We require the biaxial strain in its plane that brings the effective electron mass of W2MoSe3S3 (single layer) to 0.49 mₑ (tolerance 0.01 mₑ). Runs were made with tblite 0.8.0 at the GFN1-xTB level. The settings that can be calculated are 0, +1, +2 and +3 %. Values in between cannot be run.

The first run, at 0 %, gives 0.56 mₑ.

Because the first setting was at the edge of the range and its value was too high, the remaining settings all lie in one direction. +1 % follows and returns 0.51 mₑ.

The last step went the right way but not far enough, so the next run was at +2 %. It gives 0.49 mₑ.

That is close enough to the target, and the search stops at this point.